Selecting from crystals of space group R3 by band gap

Which of 11 crystals of space group R3 has a band gap of 4.91 eV, within 0.10 eV? The band gap is calculated with GLLB-SC in GPAW 26.7.0, one candidate at a time. These calculations use structures previously relaxed with PBEsol.

The candidates and their known mean atomic mass are as follows:

```json
[
  {"candidate": "AlGaIn2O6", "mean atomic mass (u)": 42},
  {"candidate": "HfZn2GeO6", "mean atomic mass (u)": 48},
  {"candidate": "AlIn3O6", "mean atomic mass (u)": 47},
  {"candidate": "ZrCdAu6Se6", "mean atomic mass (u)": 133},
  {"candidate": "AlGa3O6", "mean atomic mass (u)": 33},
  {"candidate": "TiCd2SnO6", "mean atomic mass (u)": 49},
  {"candidate": "ScAlGaInO6", "mean atomic mass (u)": 35},
  {"candidate": "Zn3SeS2", "mean atomic mass (u)": 57},
  {"candidate": "TiZn2SnO6", "mean atomic mass (u)": 39},
  {"candidate": "Al3GaO6", "mean atomic mass (u)": 25},
  {"candidate": "MgHf2CdO6", "mean atomic mass (u)": 59}
]
```

Earlier results for crystals of space group R3 show that those with a higher mean atomic mass mostly have lower values of band gap. This guides the choice. For AlGaIn2O6, the first candidate, the band gap is 4.29 eV. The value is too low, so AlGa3O6 is tried next for its lower mean atomic mass of 33 u. It gives 5.71 eV. Linear estimate from the last two results: a mean atomic mass of about 38 u. Next is TiZn2SnO6, nearest at 39 u, giving 4.84 eV. That meets the target of 4.91 eV, and the search stops after three runs.